The question is at which pressure the volume per atom of Ni6Ge2P (P-62m) equals 10.875 Å³, to within 0.020 Å³. It is answered by LDA calculations carried out in SIESTA. Runs are available only at the following settings: 0, 2, 4 and 6 GPa.

First run: setting 0 GPa, result 11.017 Å³. As pressure lowers the volume per atom, a value that is too high indicates on which side to continue. The next run uses 2 GPa and yields 10.925 Å³. From a linear estimate the target lies at about 3.1 GPa. At 4 GPa, the nearest available setting, the value is 10.836 Å³. Since the target of 10.875 Å³ lies between the results for the adjacent settings 2 GPa and 4 GPa, and neither is within the tolerance, the search stops here. Best result: 4 GPa, with 10.836 Å³. The straight line joining both results crosses the target at roughly 3.1 GPa.